We want to find the biaxial strain in the (11-20) plane at which the band gap of GaAlN2 (P3m1) reaches 2.5 eV, within 0.1 eV. To answer this, we run PBEsol+D3 calculations in SIESTA. The crystal structures used here had been relaxed beforehand with PBEsol. Only the following settings can be computed: -1, 0, +1 and +2 %.

Our starting point is -1 %. There the result is 3.0 eV.

Too high at the first, end-of-range setting. That leaves settings on one side only. The next, 0 %, gives 2.9 eV.

The last step went the right way but not far enough, so we go further, to +2 %. This gives 2.5 eV.

With this, the target of 2.5 eV is met within the tolerance, and we stop.

The table below lists all the runs described above, in the order in which they were carried out.

```
strain (%)	band gap (eV)
-1	3.0
0	2.9
2	2.5
```